### Finding the pressure that gives GeSb2Se4 (I-4m2) a chosen volume per atom

This search uses PBEsol in GPAW to find the pressure at which GeSb2Se4 (I-4m2) reaches a volume per atom of 25.063 Å³ within 0.030 Å³. Keep in mind that the search is limited to the settings 0, 0.5, 1 and 1.5 GPa, because runs can only be carried out at these.

To start, we try 0 GPa, which gives 25.292 Å³.
The result so far is too high. Since pressure lowers the volume per atom, the next setting should lie on the side that corrects this, so we ran 0.5 GPa, which gave 25.080 Å³.
That is close enough to the target of 25.063 Å³, and no further runs were needed. In total the search took two runs.